The band gap of KLaHfTiO6 (F-43m) is calculated at several values of pressure with r2SCAN in GPAW, until it reaches 2.973 eV to within 0.005 eV. Calculations are available only at 0, 2, 4, 6 and 8 GPa.

The search begins at 0 GPa, which gives 2.863 eV. A value below the target from the first run, taken at an end of the range, leaves only one direction open. Next in that direction is 2 GPa, with a result of 2.892 eV.

A linear estimate from the last two runs puts the target at roughly 7.6 GPa. The closest setting available is 8 GPa, and it gives 2.971 eV. This meets the target within the tolerance, so the search is complete after three runs.